# Finding the biaxial strain in the (100) plane that gives TiO2 (Pbca) a specified minimum optical phonon frequency

For TiO2 (Pbca), the biaxial strain in the (100) plane is sought at which the minimum optical phonon frequency equals 153 cm⁻¹ within a tolerance of 1 cm⁻¹. The calculations are done with rigid-ion Morse in LAMMPS. Only the settings -1.5, 0, +1.5 and +3 % are available for the runs.

At +1.5 %, the first calculation yields 145 cm⁻¹.

The value is too low, and with only one run the direction is undetermined. The second run, at −1.5 %, gives 153 cm⁻¹. The target is thus met within the tolerance, and the search concludes after two runs.